At which strain along [0001] under uniaxial stress does the maximum zone-centre phonon frequency without LO shift of Pt (hcp) reach 136.07 cm⁻¹, within 0.50 cm⁻¹? Calculations with EAM in LAMMPS 22 Jul 2025 answer this. Calculations are available only at the following settings: -1.5, -0.75, 0, +0.75 and +1.5 %.

The first run, at 0 %, gives 138.93 cm⁻¹. The result is too high, but one run says nothing about the direction. A second run at +1.5 % gives 133.61 cm⁻¹. From a straight line through the two most recent results, the target lies at about +0.81 %. So the next run is at +0.75 %, the nearest available setting. It gives 136.30 cm⁻¹. With this, the target of 136.07 cm⁻¹ is met within the tolerance, and the search is complete.